### Matching a target surface energy among films that contain silver

Among 10 films that contain silver, we look for a crystal whose surface energy equals 1.24 J/m² within 0.03 J/m². Each candidate is calculated in turn with r2SCAN in the unnamed plane-wave code. The table below lists the mean nearest-neighbour distance of each candidate from earlier calculations.

```
candidate        crystal structure    film  mean nearest-neighbour distance (Å)
GaInAg2Se4(100)                I-4   6.0 Å                                 2.43
LaAgSO(100)                 P4/nmm  16.4 Å                                 2.47
AgSbS(100)                    Pnma  18.5 Å                                 2.46
ZnGaAgSe3(010)                  Cm   6.0 Å                                 2.41
BaAg2Ge2(100)               I4/mmm   6.8 Å                                 2.73
InCdAgSe3(010)                  Cm   6.4 Å                                 2.57
Mg2ZnAg(110)               Heusler   9.4 Å                                 2.84
CuAgSn(001)                 I4/mmm   6.4 Å                                 2.68
Th2Ag(101)                  I4/mcm   6.8 Å                                 3.09
MgAg2GeTe4(100)              I-42m   6.3 Å                                 2.65
```

We rely on earlier results for films that contain silver, in which a larger mean nearest-neighbour distance mostly accompanies a higher surface energy, to select among the candidates.

Starting with ZnGaAgSe3(010), we find a surface energy of 0.36 J/m². Since the result is too low, the next candidate has a larger mean nearest-neighbour distance. For Mg2ZnAg(110) (2.84 Å), we obtain 0.84 J/m². This is too low, so we turn to a crystal with a larger mean nearest-neighbour distance: Th2Ag(101), with 3.09 Å, gives 1.26 J/m². With 1.26 J/m², Th2Ag(101) satisfies the target of 1.24 J/m², and the search ends after three runs.